Here the goal is a volume per atom of 19.5 Å³, to within 0.5 Å³, and the candidates are 12 crystals of two elements. Using revPBE+D3 in GPAW, we calculate them one at a time.

Here is the known mean atomic mass for each candidate:

| candidate | structure | mean atomic mass (u) |
|---|---|---|
| CuO | Cccm | 39.8 |
| GaAs | wurtzite | 72.3 |
| BN | P6_3/mmc | 12.4 |
| GaN | wurtzite | 41.9 |
| SnS2 | CdI2 type | 60.9 |
| ScF3 | ReO3 type | 25.5 |
| GaP | wurtzite | 50.3 |
| SnSe2 | CdI2 type | 92.2 |
| ZnS | wurtzite | 48.7 |
| TaS2 | P6_3/mmc | 81.7 |
| SiC | P6_3mc | 20.0 |
| TiO2 | P4_2/mnm | 26.6 |

Previous results give us a rule of thumb for crystals of two elements. When their mean atomic mass is higher, their volume per atom is mostly larger too, and this guides the choice.

1. The search begins with BN, giving 8.7 Å³.
2. That falls short of the target, which points to a higher mean atomic mass. The choice is SnS2, with a mean atomic mass of 60.9 u, and it comes out at 23.1 Å³.
3. On a straight line through the last two results, the target falls at a mean atomic mass of about 48.8 u. So we try ZnS, the closest one left at 48.7 u, and get 19.3 Å³.

That matches the target of 19.5 Å³, so this crystal is the one the search was after.